We want to find the share of Si replaced by Ge at which ZrTi2PdSi4 (Pm) has a lattice parameter a of 5.1936 Å, give or take 0.0010 Å. The runs use r2SCAN in VASP 6.6.1. For this question the available settings are 0, 6.25, 12.5 and 25 %. Intermediate values cannot be run.

Our starting point is 0 %, which gives 5.1710 Å. Since the first run, at the very edge of the range, fell short of the target, the search could only move one way. The run at 12.5 % followed and returned 5.1863 Å. The last step went the right way but not far enough, so we go on to 25 %. It gives 5.1931 Å. Since this is within the tolerance, we stop here.